In this part we want to find the biaxial strain in the (010) plane at which the density of TiPdSi2 (Pmc2_1) reaches 5.85 g/cm³, within 0.01 g/cm³. To answer this we ran calculations with PBE in VASP. Only the settings -2, -1, 0, +1 and +2 % were possible for the runs.

We started at -1 % and got 5.89 g/cm³.

So far the value is too high. We know that stretching a crystal usually lowers its density, so the next step was +1 %, which gave 5.82 g/cm³.

The linear estimate from the last two runs is about +0.1 %. We used 0 %, the nearest available setting, which gives 5.86 g/cm³.

That is within the tolerance, so the search stops here.